You want to know which of 9 crystals of space group Cmmm that contain oxygen comes to a maximum zone-centre phonon frequency without LO shift of 821.45 cm⁻¹, give or take 4.00 cm⁻¹. I work through them one at a time with revPBE in SIESTA.

For each candidate, the mean atomic mass is already known. The table gives it.

| candidate | mean atomic mass (u) |
|---|---|
| SnSiO4 | 35.1 |
| SiGeO4 | 27.5 |
| HfGeO4 | 52.5 |
| HfSnO4 | 60.2 |
| TiWO4 | 49.3 |
| HfSiO4 | 45.1 |
| ZrSiO4 | 30.6 |
| GeSnO4 | 42.6 |
| TiSiO4 | 23.3 |

Among crystals of space group Cmmm that contain oxygen, a higher mean atomic mass mostly goes with a lower maximum zone-centre phonon frequency without LO shift, according to earlier results. That guides which candidate I try. I start with HfGeO4, which gives 755.27 cm⁻¹. Since the result lies below the target, I pick GeSnO4, whose mean atomic mass is lower at 42.6 u. It gives 725.43 cm⁻¹. GeSnO4 goes the wrong way, contrary to the rule of thumb. The mean atomic mass alone does not decide the result. Since the result lies below the target, I pick TiSiO4, whose mean atomic mass is lower at 23.3 u. It gives 820.89 cm⁻¹. The search ends with TiSiO4 at 820.89 cm⁻¹, after three runs.